Finding the strain along [1-100] under uniaxial stress that gives Ti2Sn2SeS7 (P3m1) a chosen density

The aim is to find the strain along [1-100] under uniaxial stress at which Ti2Sn2SeS7 (P3m1) has a density of 4.147 g/cm³, within 0.004 g/cm³. Each run is a PBE+D3(BJ) calculation in VASP. The available settings are -1.2, 0, +1.2 and +2.4 %, and no others can be run.

The first setting is 0 %, and it gives 4.202 g/cm³.

The current result is too high, and stretching a crystal usually lowers its density. The search therefore continues with +2.4 %, which gives 4.147 g/cm³.

This result is close enough to the target, so no further run is needed.